### Ge8Se5S3 (C2/m): pressure required for a target mean nearest-neighbour distance

For Ge8Se5S3 (C2/m), the pressure giving a mean nearest-neighbour distance of 2.757 Å within 0.001 Å is sought by calculation (PBE, CP2K). Runs can be set up at 0, 0.5, 1 and 1.5 GPa. Intermediate settings are not possible.

First run at 0 GPa: 2.773 Å.

So far the value is too high. The next run uses 0.5 GPa, chosen because pressure usually brings the atoms closer together. It gives 2.765 Å.

A linear estimate gives about 1.00 GPa. Run at 1 GPa, nearest possible: 2.757 Å.

That meets the target 2.757 Å within tolerance. Search stopped after three runs.